Goal: a band gap of 2.24 eV, within 0.07 eV. Candidates: 10 single layers. Method: r2SCAN+D4 in the unnamed plane-wave code, one candidate per run.

We already have the mean nearest-neighbour distance of each candidate from earlier calculations. They are listed below.

| candidate | mean nearest-neighbour distance (Å) |
|---|---|
| Sb2Te3 | 3.027 |
| GaInTe2 | 2.685 |
| LuTlAsCl | 2.816 |
| GaSe | 2.444 |
| Al6TeSe3S2 | 2.412 |
| GaInS2 | 2.430 |
| Hg2AsI | 2.678 |
| AlCl3 | 2.324 |
| In6TeSe3S2 | 2.615 |
| LuInAsCl | 2.795 |

Earlier results for single layers show that a larger mean nearest-neighbour distance mostly goes with a smaller band gap. We use this to choose.

The first candidate is Sb2Te3. Its band gap comes out as 0.93 eV. Too low. Next is LuTlAsCl, whose mean nearest-neighbour distance is smaller (2.816 Å). The result is 2.20 eV. This crystal matches the target. The search ends.